### Finding the biaxial strain in the (0001) plane that gives Sn2SeS3 (R-3m) a prescribed minimum direct gap

Calculations with LDA in GPAW are used to determine the biaxial strain in the (0001) plane at which the minimum direct gap of Sn2SeS3 (R-3m) equals 0.650 eV, within 0.005 eV. Prior to these calculations, each crystal structure was relaxed with r2SCAN. It is assumed that runs are possible at -2.4, -1.2, 0, +1.2 and +2.4 % and at no other settings.

At 0 %, the calculation yields 0.616 eV.

The value falls short of the target, but one run does not show which way to go. A further run at +2.4 % is made, and 0.575 eV is obtained.

From a linear estimate based on the last two results, the target should be reached near -2.0 %. The run is therefore made at -2.4 %, the closest setting available, and 0.663 eV is obtained.

If the last two points are joined by a straight line, the target is met at roughly -1.7 %. At -1.2 %, the nearest setting that can be used, the result is 0.638 eV.

The target of 0.650 eV cannot be met with the available settings. It falls between the results for the adjacent settings -2.4 % and -1.2 %, neither of which is close enough. The setting -1.2 % is the nearest, with 0.638 eV. By straight-line interpolation, the target would be reached at about -1.8 %.